The aim of this search is to find which of 11 crystals that contain tin has a band gap of 3.44 eV, within 0.10 eV. The band gap is calculated for one candidate at a time with PBE in VASP 6.6.1.

The table below records the mean nearest-neighbour distance of the candidates, taken from earlier calculations.

| candidate | structure | mean nearest-neighbour distance (Å) |
|---|---|---|
| HfSnO4 | I4_1md | 2.091 |
| IrSn4 | Ccce | 2.784 |
| Ga3Pt2Sn | R3m | 2.613 |
| SrCaTiSnO6 | I-4 | 2.095 |
| Si3Sn2 | R-3m | 2.530 |
| ZrHfSiSnO8 | I-4m2 | 1.855 |
| InAu2SnSb2 | R3m | 2.887 |
| SnSiO4 | Pmma | 1.719 |
| Mg2Zn2GeSn3O12 | R3 | 2.018 |
| HfGeSn2O8 | Pmmm | 2.025 |
| Ni3Cu2Ag3Sn4 | P2/m | 2.610 |

Within crystals that contain tin, earlier results suggest that the band gap is mostly smaller where the mean nearest-neighbour distance is larger. The candidates are chosen with this in mind. The first candidate is SrCaTiSnO6, whose band gap comes out as 2.84 eV. The result lies below the target. Accordingly, ZrHfSiSnO8 was selected, whose mean nearest-neighbour distance of 1.855 Å is smaller. Its calculation yielded 3.39 eV. This identifies the crystal sought, and no further candidates need to be examined.